### In2CdO4 (spinel): adjusting share of In replaced by Al to reach a set formation energy

We looked for the share of In replaced by Al at which In2CdO4 (spinel) has a formation energy of −2.2839 eV/atom, to within 0.0500 eV/atom, using MACE-MPA-0 in MACE. Calculations could be set up at 0, 25, 50, 75 and 100 % and at no other settings.

We started at 50 %, which gave −2.0600 eV/atom. Because the value was too high and one run gave no direction, we made a second run at 25 %. It came out at −1.8242 eV/atom. A linear estimate from the last two runs gave about 74 %. At 75 %, the nearest available setting, the result was −2.3132 eV/atom. This was within the tolerance, so the search ended after three runs.